This search asks which of 12 crystals of space group P3m1 has a volume per atom of 12.7 Å³ to within 0.7 Å³. Candidates are calculated one by one with r2SCAN, using VASP.

Below, each candidate is shown with its mean atomic mass, which is known beforehand.

```
candidate   mean atomic mass (u)
Hf2TiC2N                   73.81
Cd8TeSe4S3                 89.93
La2Y2Al2O9                 43.57
Al3B3PN5                   17.87
MgZn3SeS3                  49.45
MgMoN2                     37.07
TaNb5N6                    60.79
VWC                        82.26
Al5Ga3As8                  58.97
AlIn2SbN2                  67.73
GePb4C                    152.24
InB5Sb4As2                 67.15
```

Earlier results for crystals of space group P3m1 show that those with a higher mean atomic mass mostly have a larger volume per atom. This guides the choice of candidates. For MgZn3SeS3, the first candidate, the volume per atom is 21.1 Å³. We need a lower value, so we choose Al3B3PN5 with its lower mean atomic mass of 17.87 u. It gives 9.5 Å³. A linear estimate from the last two results places the target near a mean atomic mass of 26.58 u. The closest remaining candidate is MgMoN2, with 37.07 u. It gives 9.9 Å³. The result is below the target. Next is La2Y2Al2O9, with a higher mean atomic mass of 43.57 u, which gives 13.0 Å³. The search ends here, since this crystal is the one sought.